Using PBEsol in the unnamed code, we calculate the maximum zone-centre phonon frequency without LO shift of 8 crystals of space group Fm-3m one after the other until one of them comes within 20.0 cm⁻¹ of 713.7 cm⁻¹. The table below gives the mean nearest-neighbour distance for each candidate, taken from earlier calculations.

```
candidate   mean nearest-neighbour distance (Å)
Ba2ZrTiO6                                  2.17
Ba2CeRuO6                                  2.19
Ba2ZrTiS6                                  2.60
Rb2PtCl6                                   2.58
K2TaNbO6                                   2.16
Ba2ScRuO6                                  2.15
Ta3Nb                                      2.84
Ba2ZrTiSe6                                 2.72
```

In crystals of space group Fm-3m, as earlier results show, the maximum zone-centre phonon frequency without LO shift mostly decreases as the mean nearest-neighbour distance becomes larger. This served as our guide in the search.

First we calculate Ba2ZrTiO6 and obtain 778.8 cm⁻¹. To bring the value down, we take Ba2CeRuO6, which has a larger mean nearest-neighbour distance (2.19 Å). This gives 713.3 cm⁻¹. Since this crystal meets the target, we stop here.